Search over share of Cl replaced by Br for a chosen band gap in Cs2SnCl6 (Fm-3m)

The aim is to find the share of Cl replaced by Br at which the band gap of Cs2SnCl6 (Fm-3m) reaches 2.020 eV, to within 0.040 eV. The band gap is calculated with r2SCAN in GPAW 26.7.0. Calculations are available only at the following settings: 0, 33.3, 66.7, 83.3 and 100 %.

Starting at 100 %, the result is 1.822 eV. The first run was made at a setting at one end of the range, and its value was too low, so only settings on one side remain. The next run therefore uses 83.3 %, which gives 1.909 eV. A linear estimate from the last two runs puts the target at about 62 %. The closest setting available is 66.7 %, and it gives 1.999 eV. That is close enough to 2.020 eV, and no further runs are made. In total three runs were needed.